At what biaxial strain in the (0001) plane does La (hcp) reach a Fermi velocity of 3.65 ×10⁵ m/s, to within 0.01 ×10⁵ m/s? To find out, we run PBEsol calculations in Elk 10.4.9 at several settings. Only the following settings are available for runs: -1.6, -0.8, 0, +0.8 and +1.6 %.

We start at 0 % and get 3.74 ×10⁵ m/s.

That is too high, and one run does not tell us which way to go, so we try +1.6 % next. It gives 3.65 ×10⁵ m/s. Since the value is within the tolerance, the workflow stops at this point.